### Search over biaxial strain in the (10-10) plane for a target mean nearest-neighbour distance of Cu (hcp)

For Cu (hcp), the question is which biaxial strain in the (10-10) plane gives a mean nearest-neighbour distance of 2.497 Å within 0.001 Å. Each run is a PBEsol calculation in VASP. The answer is limited to the computed settings, which are 0, +0.75, +1.5 and +2.25 %.

At 0 %, the starting point, the result is 2.523 Å. A value above the target at the end of the range leaves only one direction open. The run with +1.5 % comes next and gives 2.505 Å. A linear estimate through the last two points gives about +2.17 %, so the next run is at +2.25 %. It yields 2.497 Å. The result meets the target of 2.497 Å within the tolerance. The search is complete.